Among 17 crystals that contain iron, the search looks for a longitudinal speed of sound of 6.55 km/s, allowing 0.10 km/s. Each candidate is calculated separately with MACE-MPA-0 in MACE. Previous calculations provide the following mean nearest-neighbour distance for the candidates.

```
candidate,structure,mean nearest-neighbour distance (Å)
FeCo2Ni4Pt,P-4m2,2.5136
VAlFe2,Heusler,2.4793
FeCoNi2B4,Pm,1.9514
Fe5CoNi2B8,Pm,1.9572
NbAlFe2,Heusler,2.5658
MnFePdSi,F-43m,2.5437
ZrFeH2,Cmmm,1.9601
MnFe2Ni,P3m1,2.4463
Ga2FeAg,Amm2,2.6031
Fe2SiGe,P-6m2,2.3949
Fe4B3,C2/c,1.9615
ZrAlFe4,Pmma,2.5099
V2FeCoNi6Pd6,I-42m,2.6079
FeCo2Ni4Cu,Pmm2,2.4911
Al3Fe4,I4/mmm,2.5011
MnFeNi3Pd3,P2/m,2.6000
FeNi2TeO6,R3,1.9998
```

The choice of the next candidate follows a trend from earlier results for crystals that contain iron: where the mean nearest-neighbour distance is larger, the longitudinal speed of sound is mostly lower.

For ZrAlFe4, the first candidate, the longitudinal speed of sound is 5.91 km/s. The value is too low. The candidate MnFe2Ni has a smaller mean nearest-neighbour distance, 2.4463 Å, and its result is 5.31 km/s. The result for MnFe2Ni runs against the expected trend. The mean nearest-neighbour distance does not fully determine the outcome. Further candidates follow. Since the value is below the target, the search moves to a smaller mean nearest-neighbour distance. FeNi2TeO6, at 1.9998 Å, yields 6.75 km/s. The result exceeds the target. Next comes Fe2SiGe, whose mean nearest-neighbour distance is larger at 2.3949 Å. Result: 6.51 km/s. The search ends with this crystal.